Our task is to find the share of N replaced by C at which ScAl2Ga3N6 (Cm) has a gap between filled and empty levels of 0.39 eV, within 0.10 eV. Calculations with PBEsol, run in Quantum ESPRESSO, will answer it. We can carry out runs at 0, 5.56, 8.33 and 16.67 % and at no other settings.

At 5.56 %, the starting point, the result is 0.63 eV. We are above the target, and one run cannot show the way. A second run, at 0 %, gives 2.72 eV.

The last step went the wrong way, so we turn to 8.33 %, on the other side. This gives 0.39 eV. That is close enough to the target of 0.39 eV, so we stop.